Which of 13 crystals that contain cadmium has an elastic constant C11 of 98.06 GPa, within 8.00 GPa? We calculate the elastic constant C11 one candidate at a time with MACE-MPA-0 in MACE. Earlier calculations supply the formation energy for all candidates. We list them in the table below.

```
candidate            formation energy (eV/atom)
MgZn2Cd3O6 (P3m1)                         -1.51
ZnCd4O5 (I4/m)                            -1.19
CdSnO3 (R3c)                              -1.56
CdO (wurtzite)                            -1.14
MgGa4CdO8 (R3m)                           -2.00
BaCaCd2O4 (P4/mmm)                        -1.83
Ga3InCd2O8 (R-3m)                         -1.74
ZrCdN2 (R-3m)                             -0.71
Hf2ZnCdO6 (R3)                            -2.71
CdSnP2 (R3m)                              -0.05
Sc3ZnGaCdO8 (R3m)                         -2.70
Mg2ZnCdAgAu (P-6m2)                       -0.23
Mg3Cd2Se2S3 (R3m)                         -1.05
```

Among crystals that contain cadmium, a higher formation energy mostly goes with a lower elastic constant C11, according to earlier results. This guides our choice of candidates.

We start with ZnCd4O5, which gives 188.83 GPa. Too high, so we turn to a higher formation energy and pick Mg2ZnCdAgAu (-0.23 eV/atom). The result is 113.74 GPa. We need a higher formation energy and take CdSnP2, with -0.05 eV/atom. It returns 79.86 GPa. The search uses three runs in total. Its results and its guiding rule narrow the formation energy down to the range between -0.23 eV/atom and -0.05 eV/atom. The list of untried candidates contains nothing in that range, so we end the search with Mg2ZnCdAgAu as the closest case, at 113.74 GPa.